The task was to find the pressure that brought the lattice parameter a of SrCu2O3 (Cmmm) to 3.890 Å, within 0.002 Å. Each run was a PBEsol calculation done in the unnamed plane-wave code. We restricted ourselves to 0, 1.5, 3 and 4.5 GPa, because no calculations could be carried out at any other setting.

We began with a run at 0 GPa, which gave 3.911 Å. We were too high at this stage. Since pressure usually shortens the lattice parameters, we moved to 1.5 GPa, on the side that should correct this. That run gave 3.899 Å. A linear estimate from the last two runs put the target near 2.6 GPa. We used 3 GPa, the closest setting we could take, and obtained 3.889 Å. Since this was close enough to the target of 3.890 Å, no further runs were needed.